We look for the biaxial strain in the (11-20) plane that gives Nb4CN3 (P-3m1) a mean nearest-neighbour distance of 2.184 Å, within 0.002 Å. Each run is a PET-MAD-S 1.6 calculation in UPET. Runs were possible at a fixed set of settings only. These were -2.4, -1.6, -0.8 and 0 %.

At 0 %, the calculation gives 2.198 Å. The current value is too high. Here the physics helps, since stretching a crystal usually moves its atoms apart. The next setting is therefore -1.6 %. It gives 2.168 Å. Draw a straight line through the last two points. It reaches the target near -0.75 %. At -0.8 %, the nearest option, the result is 2.183 Å. The target is reached, and the search ends after three runs.